# Selecting from crystals that contain sulfur by effective electron mass

Which of 10 crystals that contain sulfur has an effective electron mass of 0.25 mₑ, within 0.03 mₑ? The effective electron mass is calculated with PBE in CP2K, one candidate at a time.

Each candidate's minimum direct gap is known from earlier calculations and appears in the following table.

```
candidate            minimum direct gap (eV)
Pb6TeSe4S (P-6m2)                      0.819
RbLaHf2S6 (P4/mmm)                     0.932
TiPbSO2 (P4mm)                         1.446
CaTiSO2 (P4/mmm)                       1.292
Ca3Se2S (P-6m2)                        3.004
MgScS2I (I-4m2)                        1.998
Ga4Tl4TeSe6S (Amm2)                    0.544
Cs2Y2S3O (Pm)                          2.042
RbAu3S2 (C2/m)                         1.411
LuVS4 (I4_1/amd)                       0.687
```

Earlier results for crystals that contain sulfur show that those with a larger minimum direct gap mostly have a larger effective electron mass, and this guides the choice.

Calculated first, RbAu3S2 gives an effective electron mass of 0.38 mₑ.

Too high, so the search moves to a smaller minimum direct gap. RbLaHf2S6, at 0.932 eV, gives 0.25 mₑ.

This crystal meets the target within the tolerance, which ends the search.